## Locating a wanted surface energy among films that contain indium

Which of 10 films that contain indium reaches a surface energy of 1.80 J/m², within 0.05 J/m²? To answer this, the surface energy is calculated with PET-OMAD-S+D3(BJ) in UPET, one candidate after another.

The mean nearest-neighbour distance of each candidate, known from earlier calculations, is listed in the following table.

```
candidate        crystal structure   film  mean nearest-neighbour distance (Å)
Ga4InSb5(11-20)                R3m  4.4 Å                                2.620
AlGaInAs3(010)                Imm2  8.2 Å                                2.467
AlIn2SbAs2(100)               Imm2  8.7 Å                                2.563
In5SbP4(11-20)                 R3m  6.4 Å                                2.548
InAlN2(100)                 Pna2_1  8.6 Å                                1.891
InCuO2(10-10)                 R-3m  4.8 Å                                1.868
In2O3(10-11)                  R-3c  9.2 Å                                2.064
ScInN2(110)                 P4/mmm  4.5 Å                                2.175
YScInN3(11-20)                P3m1  6.7 Å                                2.136
SrIn2P2(11-20)            P6_3/mmc  6.1 Å                                2.590
```

The choice of candidates is guided by earlier results for films that contain indium, in which the surface energy is mostly lower where the mean nearest-neighbour distance is larger.

1. The first candidate is SrIn2P2(11-20), and its surface energy is calculated to be 1.13 J/m².
2. With the value too low, the next choice is ScInN2(110), which has a smaller mean nearest-neighbour distance of 2.175 Å and gives 1.52 J/m².
3. A linear estimate from the two latest results gives a mean nearest-neighbour distance of about 1.877 Å for the target, and InCuO2(10-10), which at 1.868 Å comes nearest among the remaining crystals, gives 1.77 J/m².

This crystal thus meets the target of 1.80 J/m², which concludes the search.